# Search among crystals that contain nitrogen for a set minimum direct gap

The aim is to find, among 9 crystals that contain nitrogen, one with a minimum direct gap of 2.4 eV to within 0.1 eV. Each candidate is calculated in turn with RPBE in SIESTA. Before these calculations, all structures were relaxed with a different method, LDA. For every candidate, the mean atomic mass is known beforehand and given below.

```
candidate  structure  mean atomic mass (u)
Si5GeN8          I-4                  23.2
Ge3N4          Fd-3m                  39.1
Si5GeN8           Pm                  23.2
TiSi5N8          I-4                  21.5
Ge3N4         P6_3/m                  39.1
Sc3AlInN5       I4mm                  34.7
ZrSi5N8          I-4                  24.6
Ge3N4          I-43d                  39.1
HfSi5N8          I-4                  30.8
```

Earlier results for crystals that contain nitrogen show that those with a higher mean atomic mass mostly have a smaller minimum direct gap. This guides the choice of candidates.

1. First, HfSi5N8: the result is 3.6 eV.
2. This is too high, so the next candidate has a higher mean atomic mass: Ge3N4 (Fd-3m), with 39.1 u. It gives 2.4 eV.

The result for Ge3N4 (Fd-3m), 2.4 eV, is close enough to 2.4 eV. That ends the search after two runs.